# Locating a desired maximum zone-centre phonon frequency without LO shift among crystals that contain calcium

To find a crystal with a maximum zone-centre phonon frequency without LO shift of 321.6 cm⁻¹ (tolerance 20.0 cm⁻¹) among 9 crystals that contain calcium, we calculated candidates individually with SevenNet-l3i5 in SevenNet. For each candidate, the table below lists the bulk modulus from earlier calculations.

```json
[
  {"candidate": "CaTaNO2", "structure": "P4mm", "bulk modulus (GPa)": 102},
  {"candidate": "Ca2Nb2O7", "structure": "Cmc2_1", "bulk modulus (GPa)": 100},
  {"candidate": "CaZrPd2Sn2", "structure": "R3m", "bulk modulus (GPa)": 78},
  {"candidate": "CaZn2Ga2", "structure": "P4/nmm", "bulk modulus (GPa)": 58},
  {"candidate": "Ca2BiSbO6", "structure": "C2/m", "bulk modulus (GPa)": 128},
  {"candidate": "CaSn2PbO6", "structure": "Fm-3m", "bulk modulus (GPa)": 145},
  {"candidate": "CaZn3O4", "structure": "Amm2", "bulk modulus (GPa)": 99},
  {"candidate": "Ca4TeCI2", "structure": "C2/m", "bulk modulus (GPa)": 22},
  {"candidate": "Ca2ZnCdSe4", "structure": "P4/mmm", "bulk modulus (GPa)": 54}
]
```

Guided by earlier results for crystals that contain calcium, candidates were chosen on the basis that a higher bulk modulus mostly goes with a higher maximum zone-centre phonon frequency without LO shift among them. With CaSn2PbO6 as the first candidate, the maximum zone-centre phonon frequency without LO shift is 775.5 cm⁻¹. Next, CaZrPd2Sn2 was chosen for its lower bulk modulus of 78 GPa, since the previous value was too high. It yields 181.4 cm⁻¹. Assuming a linear relation between the last two points, the target corresponds to a bulk modulus of roughly 94 GPa. Among the candidates left, CaZn3O4 is closest at 99 GPa, and it yields 557.0 cm⁻¹. With the results in hand and the search rule applied, the wanted crystal is expected to have a bulk modulus between 78 GPa and 99 GPa. Among the candidates not yet tried, none lies in that range, and the search therefore ends here. The closest value was found for CaZrPd2Sn2, namely 181.4 cm⁻¹.